### The share of N replaced by C at which Si3Ge2SnN8 (Pm) reaches a given gap between filled and empty levels

Search for the share of N replaced by C that brings the gap between filled and empty levels of Si3Ge2SnN8 (Pm) to 0.0 eV, within 0.1 eV. The values are calculated with PBEsol in Quantum ESPRESSO. Runs can be made only at 0, 4.17, 6.25 and 12.5 %. Settings in between cannot be run.

A first calculation at 4.17 % yields 0.8 eV. A second run is needed to find the direction, since the value is too high. At 12.5 % it gives 0.0 eV. The target was 0.0 eV. This result is within the tolerance, so the search ends.